# Which of the crystals that contain nickel has the shear modulus we are after?

Which of 11 crystals that contain nickel has a shear modulus of 100.67 GPa, within 2.00 GPa? To find out, we calculate the shear modulus with SevenNet-l3i5 in SevenNet, one candidate at a time.

The table below collects the volume per atom of each candidate, taken from earlier calculations.

```
candidate,volume per atom (Å³)
FeNiPdPt (Pmmm),13.73
Ti2Al5Ni2Rh5 (P4mm),13.62
Ni3RuSi8 (P4/mmm),13.78
NiAg2Sn (Pmn2_1),17.13
MnCoNi3Pd3 (P-4m2),12.97
AlNi7 (I4/mmm),10.99
MnAl4NiRu2 (Cmmm),13.40
CoNiB (Ima2),8.68
Ti2Al8NiCu (P4/mmm),17.75
TiNiSi (half-Heusler),14.31
NiCu2PdSn4 (P-3m1),19.01
```

Earlier results for crystals that contain nickel offer a useful guide: those with a larger volume per atom mostly have a lower shear modulus.

1. First up is TiNiSi, and its shear modulus is 55.05 GPa.
2. That is too low, so the next pick has a smaller volume per atom: CoNiB, at 8.68 Å³. It gives 102.05 GPa.

That matches the target of 100.67 GPa, so this crystal is the one the search was after.